My aim was a crystal with a minimum direct gap of 1.630 eV, within 0.050 eV, chosen from 13 crystals that contain zinc. I calculated each candidate's minimum direct gap in turn with PBE+D3(BJ) in Quantum ESPRESSO. For each candidate, the formation energy is known from earlier calculations. Here are the values.

| candidate | structure | formation energy (eV/atom) |
|---|---|---|
| ZnCd2I6 | P-3m1 | -0.82 |
| ZnO | rock salt | -1.32 |
| ZnSnO2 | P4/nmm | -1.19 |
| ZnS | P3m1 | -0.54 |
| ZnSn3O4 | I4mm | -1.25 |
| ZnPbTe2 | P6_3mc | -0.16 |
| ZnS | P6_3/mmc | -0.61 |
| ZnPbNCl | P3m1 | -0.21 |
| ZnHgCl4 | P-4m2 | -0.92 |
| ZnSe2 | Pa-3 | -0.34 |
| ZnPbSe2 | P-6m2 | -0.34 |
| ZnCd2Cl6 | C2/m | -1.21 |
| MgZnS10 | C2/m | -0.20 |

To pick the next candidate, I leaned on a pattern seen in earlier results for crystals that contain zinc: where the formation energy is higher, the minimum direct gap is mostly smaller.

I began with ZnHgCl4 and got 2.220 eV.

The value is too high, so the next candidate has a higher formation energy: ZnS (P6_3/mmc), at -0.61 eV/atom, giving 1.608 eV.

This is the crystal I was looking for, and the search ends after two runs.